Among 13 crystals of space group P4/mmm that contain copper, I looked for a Young's modulus of 161 GPa to within 4 GPa, calculating one candidate at a time with EAM in LAMMPS.

Before choosing, it helps to look at the volume per atom of the candidates, which earlier calculations have already supplied. The table below gathers them.

```
candidate,volume per atom (Å³)
Cu5Ag,13.03
CuAgPt2,14.17
CuAg,14.63
CoCu,11.43
ZrTiCu2,15.34
AlCuPt6,14.46
Al6CuAg,16.13
NiCu,11.34
Fe2NiCu,11.65
Fe4CoNi2Cu,11.51
NiCu2Pt,11.69
TaAl6Cu,16.02
CoCuAg2,14.58
```

For crystals of space group P4/mmm that contain copper, earlier results show a clear tendency: a larger volume per atom mostly comes with a lower Young's modulus. I let this guide the choice.

The search opens with Cu5Ag, whose Young's modulus turns out to be 79 GPa. That is too low, so next comes a crystal with a smaller volume per atom: NiCu, with 11.34 Å³. It gives 191 GPa. A linear estimate points to a volume per atom of roughly 11.79 Å³. Among the remaining crystals, NiCu2Pt is closest at 11.69 Å³, and its result is 160 GPa. This is the crystal I was looking for, and the search ends after three runs.